The goal is a density of 6.00 g/cm³ for BaSrCoNiO5 (Pmmm), give or take 0.01 g/cm³. The question is what biaxial strain in the (100) plane gets there. We use SevenNet-l3i5 calculations in SevenNet to find out. Runs were possible at a fixed set of settings only. These were -4.5, -3, -1.5 and 0 %.

We start at -4.5 %. The result is 6.10 g/cm³.

It is known that stretching a crystal usually lowers its density. With the value too high, the search turns to -3 %. The result there is 6.00 g/cm³. That is within the tolerance, and the search ends.